## Screening crystals of three elements for a chosen density

This section records a search among 13 crystals of three elements for one with a density of 3.5 g/cm³, within 0.3 g/cm³. Each candidate was calculated in turn with PBEsol in VASP. The table below gives the known mean atomic mass of every candidate.

```
candidate   structure  mean atomic mass (u)
SrCa3F8         Pm-3m                    30
MgZn2O3        I4/mmm                    34
GePbC2            R3m                    76
SrMg2Pb        P4/mmm                    86
SnSiO4             Cc                    35
GaIn2N3        Cmc2_1                    57
Ba4SO3           Cmce                    79
Cd3Ni4Si3          Pm                    66
La2WO6     P2_12_12_1                    62
HfTa2C3          Cmmm                    96
Lu3InN4        P4/mmm                    87
Sc3InN4          C2/m                    38
LuTiRu2       Heusler                   106
```

I relied on a trend seen in earlier results for crystals of three elements: where the mean atomic mass is higher, the density is mostly higher as well.

1. For the first candidate, La2WO6, the density is 7.1 g/cm³.
2. That is too high, so I turned next to a crystal with a lower mean atomic mass: MgZn2O3, whose mean atomic mass is 34 u. It gives 5.8 g/cm³.
3. Since the result is too high, the next candidate has a lower mean atomic mass. I chose SrCa3F8 (30 u), which gives 3.6 g/cm³.

This crystal meets the target of 3.5 g/cm³, and I ended the search here.